This memo sets out a search for the biaxial strain in the (0001) plane giving Zr2CN (R-3m) an in-plane stress of 2.645 GPa within 0.500 GPa, using PBEsol calculations in GPAW 26.7.0. Only the settings -1, -0.5, +0.5 and +1 % are available for calculation.

We began at −0.5 %, which gives −2.668 GPa. Because more stretching needs more tensile stress, a value that is too low points towards +1 %. That setting is run next and yields 5.037 GPa. A straight line through the last two runs suggests +0.53 %. The nearest setting that can be used is +0.5 %, giving 2.566 GPa. The value falls within tolerance, which concludes the search after three runs.